Finding the biaxial strain in the (11-20) plane that gives Si3Ge7 (R3m) a target density

The question here is at which biaxial strain in the (11-20) plane the density of Si3Ge7 (R3m) reaches 4.248 g/cm³, within 0.005 g/cm³, and we answer it with PBE calculations in CP2K. The calculations can only be carried out at -0.5, 0, +0.5 and +1 %, so the answer has to come from among these settings.

Starting from 0 %, the result is 4.315 g/cm³.

Our current value is too high. Physics points the way here: stretching a crystal usually lowers its density. Following that, we moved to +1 % and obtained 4.246 g/cm³. With that, the result sits within the tolerance of the target, and the search closes after two runs.